# Looking through crystals of space group R-3m for a set volume per atom

The task is to find, among 11 crystals of space group R-3m, one with a volume per atom of 24.483 Å³, give or take 0.500 Å³. Each candidate is calculated in turn with MACE-MPA-0 in MACE. Each candidate comes with a known mean atomic mass:

| candidate | mean atomic mass (u) |
|---|---|
| Hf3Sb2 | 155.8 |
| ZnPb3Se4 | 125.4 |
| TiTa2Nb2C5 | 65.6 |
| NaVS2 | 34.5 |
| TaNbGa2Fe4 | 79.6 |
| NaBiS2 | 74.0 |
| Li2Mn3NiO8 | 26.1 |
| Y2ScAlN4 | 38.2 |
| Ga2SbP | 73.0 |
| Hf5As4C | 120.4 |
| CuCrO2 | 36.9 |

In earlier results for crystals of space group R-3m, those with a higher mean atomic mass mostly had a larger volume per atom. This rule shapes which candidate comes next. The first calculation is for Hf5As4C. It yields 18.096 Å³. The result falls short. We turn to a crystal with a higher mean atomic mass: Hf3Sb2, at 155.8 u. Its result is 24.174 Å³. That result is close enough to the target of 24.483 Å³. The search ends with this crystal.